The aim is to find the share of Si replaced by Bi at which Si (Pm-3m) has a volume per atom of 33.0 Å³ to within 0.8 Å³. Each run is a PET-OMat-S calculation in UPET. No settings other than 0, 25, 62.5, 87.5 and 100 % can be run.

At 25 %, the first calculation yields 21.2 Å³. The value is too low, but a single point gives no direction. At 62.5 % the result is 28.2 Å³. A straight line through the two latest results crosses the target at roughly 88 %. With 87.5 % as the nearest available setting, the run gives 33.3 Å³. The tolerance is met, and the search concludes.